**Selecting a crystal from crystals that contain aluminium by its formation energy**

Among 10 crystals that contain aluminium, we seek one whose formation energy equals -2.643 eV/atom within 0.100 eV/atom, evaluating the candidates one after another with TPSS in VASP 6.6.1. The volume per atom of each candidate is known from earlier calculations and is listed in the following table.

```
candidate         volume per atom (Å³)
Al4Pt3Rh (R3)                     14.5
ScAlO3 (R3m)                      10.1
Al5Ni4Cu (P4/m)                   12.0
AlInAsP (P3m1)                    24.6
AlSb (Pa-3)                       27.0
YAlN2 (R-3m)                      11.5
Al3InO6 (C2/m)                    10.9
AlGa2SbP2 (P3m1)                  23.3
AlB5N6 (R3)                        6.7
AlIn3B2N6 (P31m)                  11.4
```

Since earlier results for crystals that contain aluminium show a larger volume per atom mostly accompanying a higher formation energy, the search among them relied on this tendency.

For the first candidate, ScAlO3, the calculation gives -3.088 eV/atom.

To raise the result, we choose a crystal with a larger volume per atom, Al5Ni4Cu at 12.0 Å³, which gives -0.584 eV/atom.

Following a linear estimate of about 10.4 Å³ for the volume per atom, we choose Al3InO6, the closest remaining candidate at 10.9 Å³, and obtain -2.644 eV/atom.

The search thus ends with this crystal as the one that was sought.